This section searches 8 crystals of three elements for one whose effective electron mass equals 0.095 mₑ, allowing a deviation of 0.020 mₑ. Each candidate is calculated separately in ABINIT 10.8.3 with PBE.

The following table lists the minimum direct gap of the candidates, taken from earlier calculations.

```
candidate         structure  minimum direct gap (eV)
Li4AgCl5             I4/mmm                      3.8
RbZnF3     cubic perovskite                      4.9
Na3Li3P2               P3m1                      1.1
AlGa5As6               C222                      0.3
MgZnF4              P-42_1m                      5.0
Na3Li3As2              P3m1                      0.6
Li4Br3Cl              Pm-3m                      5.2
Na3Li3Sb2              P3m1                      0.9
```

The choice of candidates draws on earlier results for crystals of three elements, which indicate that a larger minimum direct gap mostly goes together with a larger effective electron mass. As the first candidate, AlGa5As6 is calculated, yielding an effective electron mass of 0.023 mₑ. Since the result falls short of the target, the next candidate is chosen with a larger minimum direct gap. This is Na3Li3P2, with a minimum direct gap of 1.1 eV, and its calculation yields 0.163 mₑ. Linear estimation from the two latest results indicates a minimum direct gap of about 0.7 eV. Of those remaining, Na3Li3As2 (0.6 eV) is the nearest, and it gives 0.102 mₑ. With this result, the crystal sought has been found, the target of 0.095 mₑ having been met after three runs.